For 10 crystals of two elements, the density is computed one by one with r2SCAN+D3(BJ) using VASP 6.6.1, until a value of 4.60 g/cm³ within 0.10 g/cm³ is found. Known values of the mean atomic mass are given for all candidates in the following table.

| candidate | structure | mean atomic mass (u) |
|---|---|---|
| Ba2N | R-3m | 96 |
| InP | zinc blende | 73 |
| Sb2Se5 | C2/m | 91 |
| NbBr4 | C2/m | 83 |
| LaI2 | I4/mmm | 131 |
| Ge11C | P3m1 | 68 |
| Te2C | Pbcn | 89 |
| HgI2 | Cmc2_1 | 151 |
| HO | P4_12_12 | 9 |
| BeS | zinc blende | 21 |

The choice is guided by earlier results for crystals of two elements, in which the density is mostly higher where the mean atomic mass is higher. The first candidate is LaI2, and its density comes out as 5.99 g/cm³. As the value lies above the target, Te2C is selected, having a lower mean atomic mass of 89 u. It gives 4.24 g/cm³. A straight line through the last two results puts the target at a mean atomic mass of about 98 u. Of the remaining candidates, Ba2N comes nearest (96 u) and gives 4.61 g/cm³. This is the crystal that was sought, and the search ends after three runs.